## SrCaTi2O6 (Cmcm) and biaxial strain in the (010) plane: a step-by-step search for a wanted mean nearest-neighbour distance

Suppose we want the mean nearest-neighbour distance of SrCaTi2O6 (Cmcm) to be 2.055 Å, within 0.001 Å. At which biaxial strain in the (010) plane does this happen? We find out through calculations with PET-MAD-S 1.6, run in UPET 0.3.1. Only -2.25, -1.5, -0.75 and 0 % are available as settings for the runs, and any answer must be chosen from among them.

Our first calculation, at -2.25 %, yields 2.049 Å.

Since the result so far is too low and since stretching a crystal usually moves its atoms apart, the sensible next step is -0.75 %. Running it gives 2.059 Å.

A linear estimate from the last two runs points to roughly -1.35 %. The nearest setting we can use is -1.5 %, which gives 2.055 Å.

That result is close enough to the target, 2.055 Å, and the search ends after three runs.